Problem: find the biaxial strain in the (001) plane for which the density of HfCo2Si2 (I4/mmm) is 9.105 g/cm³, within 0.030 g/cm³. Method: calculations with PBE, carried out in VASP. Keep in mind that the crystal can be computed at -4.5, -3, -1.5 and 0 % only.

The first run, at 0 %, gives 8.773 g/cm³.
It is known that stretching a crystal usually lowers its density. Since the value so far is too low, this points the search toward -3 %, and that setting gives 9.115 g/cm³.
The search is therefore complete after two runs, with the result within the tolerance.
Interpolated between the runs, the value would equal 9.105 g/cm³ at about -2.91 %.